The task was to find the biaxial strain in the (001) plane that brought the mean nearest-neighbour distance of HfNb3O8 (Pmmm) to 2.046 Å, within 0.001 Å. Each run was a PBEsol calculation done in VASP 6.6.1. We restricted ourselves to -0.8, 0, +0.8 and +1.6 %, because no calculations could be carried out at any other setting.

We started at 0 % and got 2.026 Å. At this point the value was too low. We knew that stretching a crystal usually moves its atoms apart, so we chose +0.8 % as the next setting, on the side that this pointed to. It gave 2.037 Å. The last two runs defined a straight line, which met the target at about +1.45 %. We chose +1.6 % as the nearest setting, and it gave 2.046 Å. That result fell within the tolerance of the target, and we ended the search after three runs.